### Finding a wanted volume per atom among crystals that contain silicon

The aim is to find which of 15 crystals that contain silicon has a volume per atom of 10.2 Å³, within 0.5 Å³. The volume per atom is calculated with PBE in VASP 6.6.1, one candidate at a time. Each candidate's mean atomic mass is known beforehand and appears in the following table.

\begin{tabular}{lrr}
\hline
candidate & structure & mean atomic mass (u) \\
\hline
ZrSi2 & P6/mmm & 49.13 \\
SiBN2 & P4/mmm & 16.73 \\
Zr3Si & Fm-3m & 75.44 \\
Mg5SiN2 & P-62m & 22.20 \\
Ti2TaSi3 & P6/mmm & 60.16 \\
Au2SiSbN3 & R32 & 83.69 \\
NbSiO4 & Amm2 & 30.83 \\
Ca5SiP2 & P4/mmm & 36.30 \\
Si3B2 & P4/mbm & 21.18 \\
SiC & I-43d & 20.05 \\
SiN & Pmna & 21.05 \\
LaSiO & P-6m2 & 61.00 \\
TaSi3 & Fm-3m & 66.30 \\
Si4O & Pmmm & 25.67 \\
SrSi4 & Cmmm & 39.99 \\
\hline
\end{tabular}

Among crystals that contain silicon, a higher mean atomic mass has mostly gone with a larger volume per atom in earlier results, and the search makes use of this.

For the first candidate, TaSi3, the calculated volume per atom is 15.3 Å³. Because the last result is too high, the search moves to a crystal with a lower mean atomic mass, namely ZrSi2 (49.13 u). The result is 16.8 Å³. Here the rule of thumb fails: ZrSi2 moves the result away from the target. The mean atomic mass alone cannot predict the outcome, so the search proceeds. Since the result is above the target, a crystal with a lower mean atomic mass is chosen next. This is Si4O, whose mean atomic mass is 25.67 u, and its result is 18.2 Å³. The value for Si4O runs against the expected trend and lies further from the target. Other factors besides the mean atomic mass play a part, and the search continues. Since the result is above the target, a crystal with a lower mean atomic mass is chosen next. This is SiBN2, whose mean atomic mass is 16.73 u, and its result is 7.3 Å³. Drawing a straight line through the two most recent results points to a mean atomic mass near 19.11 u. Among the crystals left, SiC, at 20.05 u, is nearest, and its result is 10.3 Å³. Since this result is within the tolerance of the target value, the search among the candidates is complete.